## Crystals of four elements: looking for a chosen formation energy

The aim is to find, among 9 crystals of four elements, one whose formation energy is −1.8297 eV/atom to within 0.0900 eV/atom. Each candidate is calculated in turn with SevenNet-0, using SevenNet 0.13.0. For each candidate, the mean nearest-neighbour distance from earlier calculations is as follows.

```
candidate	structure	mean nearest-neighbour distance (Å)
Li8SeS3O16	P1	1.657
TiSnSO2	P4/mmm	2.222
Na4AuPd3Pb4	C222	2.925
Ba2TaBiO6	R-3	2.200
ZrTiPb2O6	Imm2	2.049
Al2In3BAs6	Cm	2.400
Al5GaAs3P3	P31m	2.405
Zr2SiGeO8	Pmmm	1.936
MgZn3Se2S2	Amm2	2.418
```

For crystals of four elements, earlier calculations suggest that the mean nearest-neighbour distance and the formation energy tend to rise together: a larger mean nearest-neighbour distance mostly means a higher formation energy. That guides which candidate to try.

The search begins with Na4AuPd3Pb4. Its formation energy is −0.2739 eV/atom.

Being too high, this points towards a smaller mean nearest-neighbour distance. The candidate Al2In3BAs6, with a mean nearest-neighbour distance of 2.400 Å, gives −0.1500 eV/atom.

This time the rule of thumb did not hold: Al2In3BAs6 took us further from the target. So the mean nearest-neighbour distance is not all that matters here. The search goes on. Being too high, this points towards a smaller mean nearest-neighbour distance. The candidate Li8SeS3O16, with a mean nearest-neighbour distance of 1.657 Å, gives −1.8207 eV/atom.

That fits the target of −1.8297 eV/atom, so this crystal is the answer.